## Finding a crystal with a chosen elastic constant C11 among crystals with the fcc structure

Here we have 8 crystals with the fcc structure, and we look for one with an elastic constant C11 of 297.2 GPa, within 8.0 GPa. The elastic constant C11 is calculated for one candidate at a time with optB86b-vdW in VASP 6.6.1. The table below lists the volume per atom for each candidate, taken from earlier calculations.

```
candidate	volume per atom (Å³)
Ru	13.617
Ag	17.092
Au	17.490
In	26.550
Ti	16.884
Pd	14.875
Pt	15.393
Cu	11.662
```

For crystals with the fcc structure, a larger volume per atom mostly goes with a lower elastic constant C11, as earlier results show. That helps us decide which candidate to try. We start with Ag. Its elastic constant C11 comes out as 129.9 GPa. We are below the target, which points to a smaller volume per atom. The next candidate is Ru, with a volume per atom of 13.617 Å³, and it gives 494.4 GPa. The linear estimate from the last two results is a volume per atom of about 15.497 Å³. Among those left, Pt is nearest at 15.393 Å³, and its result is 329.8 GPa. We are above the target, which points to a larger volume per atom. The next candidate is Ti, with a volume per atom of 16.884 Å³, and it gives 138.3 GPa. Here the search comes to an end without a hit. To see why, look at the range: based on what we have computed and the rule behind the search, the volume per atom should sit between 15.393 Å³ and 16.884 Å³. Every candidate still left lies outside it. Of the crystals we did compute, Pt came closest, with 329.8 GPa.